**Which of the crystals with the Heusler structure has the wanted transverse speed of sound**

Here the question is which of 10 crystals with the Heusler structure gives a transverse speed of sound of 3.681 km/s. A deviation of 0.040 km/s is allowed. The transverse speed of sound is calculated candidate by candidate, using PBE in the unnamed code.

The mean atomic mass is already available for all candidates. The table gives it.

```json
[
  {"candidate": "Al2CoRu", "mean atomic mass (u)": 53.5},
  {"candidate": "NbWMo2", "mean atomic mass (u)": 117.2},
  {"candidate": "TiBeCo2", "mean atomic mass (u)": 43.7},
  {"candidate": "VCo2Si", "mean atomic mass (u)": 49.2},
  {"candidate": "TiCo2Mo", "mean atomic mass (u)": 65.4},
  {"candidate": "Li2TiAl", "mean atomic mass (u)": 22.2},
  {"candidate": "TiMn2Mo", "mean atomic mass (u)": 63.4},
  {"candidate": "Hf2TiMo", "mean atomic mass (u)": 125.2},
  {"candidate": "FeCo2Si", "mean atomic mass (u)": 50.4},
  {"candidate": "TiAlNi2", "mean atomic mass (u)": 48.1}
]
```

Earlier results cover crystals with the Heusler structure. In them, the transverse speed of sound is mostly lower where the mean atomic mass is higher. This helps decide which candidate to try. The first calculation is for TiBeCo2. It gives a transverse speed of sound of 3.973 km/s. The result is above the target. A crystal with a higher mean atomic mass is needed. Al2CoRu has a mean atomic mass of 53.5 u, and it gives 3.990 km/s. This step went the wrong way. Al2CoRu was chosen for its mean atomic mass, but the result moved away. The mean atomic mass alone does not decide. The search continues. Since the value is too high, we pick TiCo2Mo, whose mean atomic mass is higher at 65.4 u. The result is 2.931 km/s. A linear estimate points to a mean atomic mass of roughly 57.0 u. Of the remaining crystals, TiMn2Mo is closest, with 63.4 u. The calculation gives 3.684 km/s. This crystal meets the target of 3.681 km/s. The search is complete.